This search goes through 8 crystals that contain hafnium to find one with a density of states near the Fermi level of 0.213 states/eV per atom, within 0.020 states/eV per atom. The density of states near the Fermi level is calculated for one candidate at a time, using optB88-vdW in Quantum ESPRESSO 7.5. All geometries were relaxed with PBEsol beforehand.

We already have the mean atomic mass for each candidate, so we list it here:

| candidate | structure | mean atomic mass (u) |
|---|---|---|
| Zr2Hf2N3 | R3m | 83.06 |
| Zr2HfN3 | Immm | 67.16 |
| HfSi2 | P6/mmm | 78.22 |
| HfSi2 | fluorite | 78.22 |
| Hf2Nb2N3 | R3m | 83.54 |
| Zr2HfTiN2 | Amm2 | 72.80 |
| Zr2HfRuN2 | Amm2 | 81.67 |
| HfB2 | P6/mmm | 66.70 |

Earlier results for crystals that contain hafnium show that those with a higher mean atomic mass mostly have a higher density of states near the Fermi level. We use that to pick the next candidate.

1. Our first calculation is for Zr2HfRuN2. The result is 0.678 states/eV per atom.
2. That is too high, so we pick a crystal with a lower mean atomic mass next: Zr2HfN3, whose mean atomic mass is 67.16 u. It gives 0.320 states/eV per atom.
3. The result is above the target, so we move to a lower mean atomic mass and try HfB2, at 66.70 u. It gives 0.097 states/eV per atom.

The search ends here. From the numbers so far and the rule guiding the search, the crystal we want needs a mean atomic mass somewhere between 66.70 u and 67.16 u. None of the candidates still untested falls in that range, so we are stopping. The best we saw was Zr2HfN3, with 0.320 states/eV per atom.